Calculations with PBE in GPAW are used to find the biaxial strain in the (001) plane at which Fe (I4/mmm) has a volume per atom of 11.19 Å³, within 0.02 Å³. Runs are restricted to -1, 0, +1 and +2 %.

The first run, at 0 %, gives 10.94 Å³. Because stretching a crystal usually gives it more volume, and the value so far is too low, the search was moved to +1 %. A value of 11.07 Å³ was found. A linear estimate from the last two runs places the target at about +1.9 %. The run is made at +2 %, the nearest available setting, and gives 11.20 Å³. The tolerance is met, and the search is concluded after three runs.